**Pressure at which La2CoPdSi4 (Amm2) attains the wanted volume per atom**

At which pressure does the volume per atom of La2CoPdSi4 (Amm2) come to 16.537 Å³, within 0.100 Å³? This is answered by PBEsol calculations carried out in CP2K 2026.2. Calculations can be carried out only at 0, 4, 8 and 16 GPa.

The first run, at 0 GPa, gives 18.648 Å³. It is known that pressure lowers the volume per atom. With the current value too high, 4 GPa was therefore chosen next, and 17.995 Å³ was obtained.

The linear estimate based on the last two runs is 12.9 GPa. Taking the nearest available setting, 16 GPa, yields 16.558 Å³. Since the target is reached within the tolerance, the search is complete.